Sought among 12 crystals of space group R3m: a maximum zone-centre phonon frequency without LO shift of 152 cm⁻¹, within 30 cm⁻¹. Candidates are calculated one at a time with PBEsol in the unnamed code.

Below are the mean nearest-neighbour distances of all candidates, as calculated earlier.

| candidate | mean nearest-neighbour distance (Å) |
|---|---|
| GaAgSn | 2.78 |
| Al2Ga2InSb5 | 2.67 |
| In7Sb6As | 2.78 |
| GaIn3N4 | 2.07 |
| Zn5TeSeS3 | 2.37 |
| Al2GaInBN5 | 1.82 |
| Zr3CN | 2.26 |
| Al2GaIn2P5 | 2.39 |
| VWC2 | 1.96 |
| Ga2BiSb | 2.67 |
| InBSbN | 1.89 |
| ZrNbC | 2.20 |

Earlier results for crystals of space group R3m show that a larger mean nearest-neighbour distance mostly goes with a lower maximum zone-centre phonon frequency without LO shift. This guides the choice of candidates. Starting with Ga2BiSb: maximum zone-centre phonon frequency without LO shift 205 cm⁻¹. The value is above the target, so the next candidate has a larger mean nearest-neighbour distance. This is GaAgSn (2.78 Å), which gives 163 cm⁻¹. Match found after two runs: this crystal meets 152 cm⁻¹ within tolerance.